At which strain along [001] under uniaxial stress does the density of NbC (rock salt) reach 7.93 g/cm³, within 0.01 g/cm³? This section answers the question with LDA calculations in VASP. Calculations are available only at -0.75, 0, +0.75 and +1.5 %.

The search starts at 0 %, where the result is 8.02 g/cm³. So far the value is too high. It is known that stretching a crystal usually lowers its density. The next run accordingly used +0.75 % and obtained 7.98 g/cm³. A straight line through the previous two results crosses the target at about +1.69 %. Taking the nearest available setting, +1.5 %, yields 7.93 g/cm³. This satisfies the tolerance around the target 7.93 g/cm³, and the search concludes after three runs.